# Search among crystals that contain selenium for a target volume per atom

The volume per atom of 8 crystals that contain selenium is calculated one by one with PBE+D4 in the unnamed plane-wave code until one comes to 24.30 Å³ within 0.40 Å³.

Known values of mean atomic mass for all candidates:

```
candidate  structure  mean atomic mass (u)
Hg2TeSe          R3m                 151.9
As2SeS2           Cm                  58.6
Ga2TeSe          R3m                  86.5
Al2TeSe          R3m                  65.1
In2TeSe          R3m                 109.1
In4TeSe2S       P3m1                  97.1
Cd2TeSe          R3m                 107.8
As2Se3          C2/m                  77.4
```

Within crystals that contain selenium, earlier data link a higher mean atomic mass with a larger volume per atom in most cases. This guides the choice, and the rule is not applied beyond crystals that contain selenium. The search begins with As2SeS2, whose volume per atom comes out at 21.31 Å³. Below target, so a higher mean atomic mass is needed. As2Se3, at 77.4 u, gives 22.89 Å³. The last two results, joined by a straight line, point to a mean atomic mass of about 94.2 u. Of the remaining crystals, In4TeSe2S (97.1 u) is nearest, with 29.98 Å³. By linear estimate from the last two results, the target lies near a mean atomic mass of 81.3 u. The closest remaining candidate, Ga2TeSe at 86.5 u, gives 26.82 Å³. Search ended without a match. The results so far and the search rule place the wanted crystal at a mean atomic mass between 77.4 u and 86.5 u, but none of the untried candidates falls in that range. The closest result was that of As2Se3, at 22.89 Å³.